### Dependence of the band gap of Ge2TeSe (single layer) on biaxial strain in its plane, with a search for a set value

For Ge2TeSe (single layer), the biaxial strain in its plane is sought at which the band gap comes to 0.60 eV, with a tolerance of 0.01 eV. Each run uses LDA as implemented in VASP. The available runs are restricted to the settings -1.5, -0.75, 0, +0.75 and +1.5 %.

A first calculation at -1.5 % gives 0.38 eV. Because the initial run was made at the extreme setting and its value was too low, the search could continue in one direction only. At 0 % the value is 0.53 eV. A straight line through the last two runs reaches the target at about +0.70 %. The nearest available setting is +0.75 %, which gives 0.60 eV. This meets the target within the tolerance, and the search is concluded.